# Finding the biaxial strain in the (001) plane that gives ZrHf2V (Imm2) a chosen mean nearest-neighbour distance

For ZrHf2V (Imm2) we are looking for the biaxial strain in the (001) plane that gives a mean nearest-neighbour distance of 2.8154 Å, with a tolerance of 0.0030 Å. The calculations use PBE in VASP. The list of possible settings is short: -1, -0.5, 0, +0.5 and +1 %. Nothing outside that list can be run.

A first run at 0 % gives 2.8075 Å. The value so far is too low. We know that stretching a crystal usually moves its atoms apart, so the next setting should be on the side this points to. That is +1 %, and it gives 2.8457 Å. With the target between the results at 0 % and +1 %, the natural next step is +0.5 %, which gives 2.8167 Å. This is close enough to 2.8154 Å, and we can stop after three runs.